We want to find the pressure at which the lattice parameter c of Ti2SiGe (Pmmm) reaches 4.100 Å, within 0.020 Å. We answer this with calculations using PBEsol in CP2K. Only the following settings are possible for the runs: 0, 5, 10 and 20 GPa.

At 0 GPa, the first run gives 4.417 Å.

It is known that pressure usually shortens the lattice parameters. The current value is too high, so the next setting was 5 GPa. This run gave 4.318 Å.

A straight line through the last two runs reaches the target at about 16.0 GPa. The nearest setting we can use is 20 GPa. It gives 4.101 Å.

So the target of 4.100 Å is met within the tolerance. It took three runs.